Which biaxial strain in the (100) plane yields a minimum direct gap of 3.311 eV (within 0.004 eV) for Ta2O5 (Cmmm)? We answer with r2SCAN+rVV10 calculations in VASP. The set of possible settings consists of -0.5, 0, +0.5 and +1 % and nothing in between.

We begin with +1 %. The result is 3.224 eV.

Since the first run sits at the end of the range and falls short, the next step goes the only way left. We try 0 % and obtain 3.282 eV.

A linear estimate puts the target at about -0.50 %. The closest available setting is -0.5 %, which yields 3.308 eV.

The result meets the target 3.311 eV within the tolerance, and we stop here after three runs.